## Finding the biaxial strain in the (100) plane at which MgZnO2 (P4/mmm) reaches the wanted minimum direct gap

You want to know what biaxial strain in the (100) plane brings the minimum direct gap of MgZnO2 (P4/mmm) to 2.66 eV, give or take 0.01 eV. I find out with PBE in VASP. Keep in mind that the setup allows -2.25, -1.5, -0.75 and 0 % and nothing else.

My first run is at 0 %. It gives 2.60 eV.

A value below the target came from the very first run, which used an extreme setting. Only the settings on the opposite side are left, and -0.75 % is tried next, giving 2.63 eV.

Going by a straight line through the last two points, the target lies at about -1.50 %. So I take -1.5 %, the nearest setting, which gives 2.66 eV.

This lies within the tolerance, so I stop the search.